At which pressure does the lattice parameter c of Ti2CS (P6_3/mmc) reach 11.16 Å, within 0.01 Å? PBE calculations in ABINIT are used to find out. Runs are available only at 0, 2, 4 and 8 GPa.

We begin at 0 GPa and obtain 11.26 Å.

The result so far is too high. Since pressure usually shortens the lattice parameters, the next run uses 2 GPa, which gives 11.22 Å.

The last two results, joined by a straight line, point to about 5.0 GPa. We run the nearest available setting, 4 GPa, and obtain 11.19 Å.

Moving on in the same direction to 8 GPa gives 11.12 Å.

Neither 4 GPa nor 8 GPa gives a result within the tolerance, although the target of 11.16 Å falls between them. These are neighbouring settings, so no other choice remains. The closest result is 11.19 Å, for 4 GPa, and a straight line between the two points reaches the target at about 5.7 GPa.